### Finding the pressure at which Ga2BiAs (P-4m2) reaches the wanted density

Goal: the pressure at which the density of Ga2BiAs (P-4m2) reaches 8.28 g/cm³, within 0.01 g/cm³. Calculations with LDA in SIESTA 5.4.2 answer this. At present, runs can be done only at 0, 0.5, 1, 1.5 and 2 GPa.

The first result, at 0 GPa, is 8.05 g/cm³.

So far the result is too low, and pressure raises the density. The search therefore moves to 0.5 GPa, giving 8.11 g/cm³.

By a straight line through the last two points, the target lies near 1.92 GPa. At 2 GPa, the closest available, the result is 8.28 g/cm³.

The target, 8.28 g/cm³, is met within tolerance. Search complete.